Among 9 crystals that contain cadmium, the aim is to find a crystal with a shear modulus of 10.99 GPa, within 0.80 GPa. The calculations use SevenNet-0 in SevenNet 0.13.0 and treat one candidate at a time.

Values of the volume per atom for all candidates come from earlier calculations and are shown here.

| candidate | volume per atom (Å³) |
|---|---|
| Mg4Cd3O7 (Imm2) | 14.176 |
| Ti2CdSnO6 (R3) | 13.005 |
| Cd3BN3 (P4/mmm) | 13.944 |
| Zn11Cd (Pmm2) | 15.834 |
| SrCaCdPt2 (Imm2) | 24.266 |
| ZnCd3Te2Se2 (P3m1) | 31.329 |
| MgCdO2 (P-4m2) | 14.549 |
| Cd3PbSe4 (R3m) | 32.081 |
| Cd2TeSe (R3m) | 33.130 |

Since earlier results for crystals that contain cadmium show that those with a larger volume per atom mostly have a lower shear modulus, the volume per atom of each candidate offered a guide to where its shear modulus would lie.

1. The first candidate is Cd2TeSe, and its shear modulus comes out as 9.50 GPa.
2. This is too low, so a crystal with a smaller volume per atom is next: Cd3PbSe4, whose volume per atom is 32.081 Å³. It gives 8.80 GPa.
3. For Cd3PbSe4, the value moved away from the target. The volume per atom is evidently not the only factor, and the search continues. With the value too low, a candidate with a smaller volume per atom follows. SrCaCdPt2, whose volume per atom is 24.266 Å³, gives 18.32 GPa.
4. The last two results, joined by a straight line, point to a volume per atom of about 30.283 Å³. Running ZnCd3Te2Se2 (31.329 Å³), the nearest remaining, gives 11.25 GPa.

The search ends here, as this crystal is the one that was looked for.